**A search by Young's modulus among crystals of space group P4mm**

Which of these 11 crystals of space group P4mm has a Young's modulus of 312 GPa, within 10 GPa? Each candidate is calculated in turn, with SevenNet-0 in SevenNet.

We start from known values. Earlier calculations give the following volume per atom for the candidates:

| candidate | volume per atom (Å³) |
|---|---|
| ZnCrAlFe | 12.8 |
| AlGaCoRu | 12.8 |
| HfVW2N2 | 12.2 |
| Sr2ZrPbO6 | 15.4 |
| HfW2MoN2 | 12.6 |
| MnFeCo2 | 10.4 |
| TiNbCr2C2 | 11.0 |
| ZrHfTi2N4 | 10.9 |
| NiPdSiGe | 13.9 |
| Na2Ag2TeSe | 24.4 |
| SrCaCr2Bi4 | 29.2 |

For crystals of space group P4mm, a larger volume per atom mostly goes with a lower Young's modulus. We use this to pick the next candidate. The search begins with Na2Ag2TeSe, whose Young's modulus is 27 GPa. Too low. Next comes a crystal with a smaller volume per atom, ZrHfTi2N4 (10.9 Å³). Result: 313 GPa. This is the crystal that was sought.